**Finding the biaxial strain in the (001) plane that gives SrS (rock salt) a desired strain normal to the plane**

The question here is at which biaxial strain in the (001) plane the strain normal to the plane of SrS (rock salt) reaches 0.47 %, within 0.05 %. Calculations with r2SCAN in VASP are used to answer it. Calculations are available only at the following settings: -1.5, -0.75, +0.75 and +1.5 %.

A first calculation at +1.5 % yields -0.46 %. The value so far is too low. Since a crystal that is stretched in a plane usually gets thinner across it, the next setting to try is -0.75 %, which gives 0.24 %. A straight line through the last two runs reaches the target at about -1.49 %. The nearest available setting is -1.5 %, which gives 0.48 %. That is close enough to the target of 0.47 %, and the search stops.